This search goes through 11 crystals of space group P4mm that contain carbon to find a formation energy of -0.28 eV/atom, within 0.05 eV/atom. One candidate is calculated at a time, using SevenNet-l3i5 in SevenNet 0.13.0. For each candidate, the volume per atom is already known from previous calculations. The table lists these values.

```
candidate    volume per atom (Å³)
Nb2Cr2CN                     11.6
Na2Mg2CS                     18.1
Mn3In2Re3C2                  13.6
Zr3Ti3In2C2                  17.3
Ti3SiCN3                      9.4
Hf5Nb3C8                     12.1
HfTi3CN3                     10.4
Ti3NbCN3                     10.1
SmB5C                         9.7
Zn2Fe3Co3C2                  10.6
Ti3VCN3                       9.6
```

For crystals of space group P4mm that contain carbon, earlier results show that the formation energy is mostly higher where the volume per atom is larger. This helps in choosing which candidate to try.

Ti3NbCN3 is calculated first. The result is -1.38 eV/atom. The value lies below the target, so the next candidate needs a larger volume per atom. Zr3Ti3In2C2, with 17.3 Å³, gives -0.57 eV/atom. The result is below the target. A crystal with a larger volume per atom is next, Na2Mg2CS at 18.1 Å³, and it gives -0.26 eV/atom. This crystal meets the target, which ends the search after three runs.